# Tuning the strain normal to the plane of Al2SeS (P-6m2) by biaxial strain in the (0001) plane

Runs with PBE+D3(BJ) in CP2K determine at which biaxial strain in the (0001) plane the strain normal to the plane of Al2SeS (P-6m2) comes to -0.849 %, within 0.080 %. Runs are possible only at the following settings: -1.6, -0.8, +0.8 and +1.6 %.

The first run, at +0.8 %, gives -0.405 %.

The value so far is too high. Since a crystal that is stretched in a plane usually gets thinner across it, the next run uses +1.6 %, which gives -0.838 %.

That is close enough to the target, so the search stops here.